Aim: find which of 10 films that contain oxygen has a minimum direct gap of 2.5 eV, within 0.1 eV. The minimum direct gap is calculated with HSE06 in the unnamed code, one candidate at a time.

Table: mean nearest-neighbour distance for each candidate, from earlier calculations.

\begin{tabular}{lrrr}
\hline
candidate & crystal structure & film & mean nearest-neighbour distance (Å) \\
\hline
GaBiTeO6(11-20) & P312 & 10.4 Å & 1.93 \\
Ba3Lu2O6(101) & I4/mmm & 8.4 Å & 2.25 \\
SrCa4O5(010) & C2/m & 5.1 Å & 2.29 \\
MgGeO3(10-11) & R-3 & 8.2 Å & 1.84 \\
Zn2GaNO2(100) & Cmc2\_1 & 4.8 Å & 1.90 \\
HfGeO4(101) & I4\_1/a & 8.8 Å & 1.81 \\
CaWO4(101) & I4\_1/a & 4.7 Å & 1.85 \\
CuScO2(11-20) & R-3m & 6.4 Å & 1.87 \\
Ba4P2O(110) & Cmce & 16.2 Å & 2.81 \\
LaBiO4(001) & C2/c & 10.3 Å & 2.11 \\
\hline
\end{tabular}

The choice uses a trend seen before in films that contain oxygen. Crystals of this kind with a larger mean nearest-neighbour distance mostly have a smaller minimum direct gap. Start with GaBiTeO6(11-20). The run gives 3.7 eV. The last result is too high, so the search moves to a larger mean nearest-neighbour distance. Ba3Lu2O6(101) (2.25 Å) gives 3.9 eV. The result of Ba3Lu2O6(101) contradicts the rule of thumb. It lies further from the target. The mean nearest-neighbour distance is not the only factor. The search goes on. To lower the result, a candidate with a larger mean nearest-neighbour distance is selected, namely SrCa4O5(010) (2.29 Å). It yields 2.5 eV. This is the crystal we were looking for. No further candidate is needed.